### A worked example: the change in volume per atom of CdF2 (fluorite) as a function of the pressure

In this example, the question is at which pressure the change in volume per atom of CdF2 (fluorite) reaches −3.3 %, within 0.4 %. To answer it, we run calculations with PBEsol in VASP. You cannot pick any value you like here. Runs are possible at 3, 6, 9 and 12 GPa, and at no other settings.

Starting at 6 GPa, the result is −4.7 %.

This value is below the target, and one point alone does not show the direction to move. A second run at 3 GPa gives −2.5 %. Neighbouring settings 3 GPa and 6 GPa bracket the target of −3.3 %, yet neither comes within the tolerance, so no setting works here. Of the two, 3 GPa comes closest, giving −2.5 %. Drawing a straight line between the two results, we would reach the target at about 4.1 GPa.